Which of 11 crystals of four elements has an effective electron mass of 0.325 mₑ, within 0.020 mₑ? We calculate the effective electron mass of one candidate at a time with PBEsol in GPAW. A prior relaxation with LDA fixes the crystal structures used here.

The following table collects the band gap of each candidate, as known from earlier calculations.

\begin{tabular}{lr}
\hline
candidate & band gap (eV) \\
\hline
SiGeSn2O8 (Immm) & 1.7 \\
MgZn2CdO4 (Pm) & 0.7 \\
Al3GaSbAs3 (Cm) & 0.9 \\
ScInCu2O4 (C2/m) & 1.2 \\
SrTi2PbO6 (Fm-3m) & 1.9 \\
YScAl2N4 (P2/m) & 0.5 \\
Pb3TeSeS (P3m1) & 0.3 \\
Sr2HfSnO6 (I4/m) & 4.4 \\
Mg2HfGeO6 (R3) & 4.2 \\
Al3In3As5P (P3m1) & 0.6 \\
YScGaN3 (Imm2) & 0.8 \\
\hline
\end{tabular}

Among crystals of four elements, a larger band gap mostly goes with a larger effective electron mass, according to earlier results. The search uses this to pick its next candidate.

We begin with ScInCu2O4, which gives 0.508 mₑ.

Too high. We turn to Pb3TeSeS, whose band gap is smaller at 0.3 eV, and obtain 0.116 mₑ.

A straight line through the last two results puts the target at a band gap of about 0.8 eV. Of the remaining candidates, YScGaN3 comes nearest with 0.8 eV, and it gives 0.332 mₑ.

The result meets the target of 0.325 mₑ, so this crystal is the answer.